**Target transverse speed of sound: a search among crystals of three elements**

We are looking among 14 crystals of three elements for one with a transverse speed of sound of 5.32 km/s, give or take 0.10 km/s. Candidates are calculated one by one with MACE-MPA-0 in MACE. The mean atomic mass of each candidate is already known and is listed below.

| candidate | mean atomic mass (u) |
|---|---|
| ZrHfN2 (C2/m) | 74.43 |
| GdLuO3 (P-3m1) | 76.04 |
| MgCdS2 (P-3m1) | 50.21 |
| VWC2 (Pmm2) | 64.70 |
| YCo4Ni (Cmmm) | 63.89 |
| TaNb2Sb (Ama2) | 122.13 |
| Mn2CdTe3 (P-6m2) | 100.85 |
| MnCr2B2 (P4/mbm) | 36.11 |
| TaPt2Mo (Pmm2) | 166.77 |
| MgZnO2 (P-4m2) | 30.42 |
| Ti2TaN3 (Cm) | 53.12 |
| AlInBi2 (R-3m) | 139.94 |
| NbWSi4 (I4_1/amd) | 64.85 |
| CoNiB (Fmmm) | 42.81 |

Within crystals of three elements, the transverse speed of sound is mostly lower when the mean atomic mass is higher, based on earlier results. We lean on that here.

Our first run is on TaNb2Sb, which gives 2.86 km/s.

That is too low, so we move to a crystal with a lower mean atomic mass: MnCr2B2, at 36.11 u. It gives 5.26 km/s.

The search is done, since this crystal is the match. Total: two runs.